**Si (R-3): finding the strain along [0001] under uniaxial stress for a given transverse strain**

Task: determine the strain along [0001] under uniaxial stress for which the transverse strain of Si (R-3) equals 0.234 % to within 0.020 %, using SCC-DFTB calculations in DFTB+. Restrict the search to -1, -0.5, +0.5 and +1 %, since these are the only settings at which runs can be carried out.

At +1 % the result is -0.241 %. The value so far is too low. Since a crystal that is stretched in one direction usually shrinks across it, the next setting to try is -0.5 %, which gives 0.112 %.

A straight line through the last two runs reaches the target at about -1.02 %. The nearest available setting is -1 %, which gives 0.230 %. That is close enough to the target, so we stop here.